In this search, the setting that changes is the number of layers, and the goal is a band gap of 1.12 eV for MoSe2 (P6_3/mmc), within 0.04 eV. All runs use LDA in CP2K. The calculations can only be carried out at a fixed set of settings, namely 1, 2, 3 and 4 layers.

At 3 layers, the starting point, the result is 0.94 eV.

Since the result lies below the target and one run says nothing about the trend, a second run follows at 4 layers. The result is 0.87 eV.

The result went in the wrong direction, so the search switches to the other side, at 1 layer, which gives 1.63 eV.

The target is now enclosed by the results at 1 layer and 3 layers. The next step is 2 layers, between them, which yields 1.12 eV.

The target of 1.12 eV has now been reached closely enough, and the search finishes after four runs.